**Reaching a target band gap in GaN (zinc blende) by adjusting the strain along [001] under uniaxial stress**

Which strain along [001] under uniaxial stress gives GaN (zinc blende) a band gap of 1.46 eV, within 0.01 eV? Calculations with LDA, carried out in Quantum ESPRESSO 7.5, settle this. The geometries used here come from an earlier relaxation with PBE. The accessible settings are limited to 0, +0.75, +1.5 and +2.25 %.

The search begins at 0 %, which yields 1.56 eV. The opening run, at an outermost setting, returned a value above the target. All remaining candidates lie on one side of it. The search continues with +1.5 %, which gives 1.50 eV. A straight line through the last two runs reaches the target at about +2.50 %. The nearest available setting is +2.25 %, which gives 1.46 eV. With this value the target is reached within the tolerance. The search is complete.